The aim here is to find the strain along [11-20] under uniaxial stress at which SiC (R3m) has a volume per atom of 10.50 Å³, give or take 0.01 Å³, using calculations with PBE in the unnamed code. Only certain settings are open to the calculations here, namely -3, -2, -1 and 0 %.

Starting at −1 %, we obtain 10.42 Å³. So far the value is too low. Since stretching a crystal usually gives it more volume, the next setting to try is 0 %, which gives 10.50 Å³. Close enough to the target of 10.50 Å³, that result ends the search.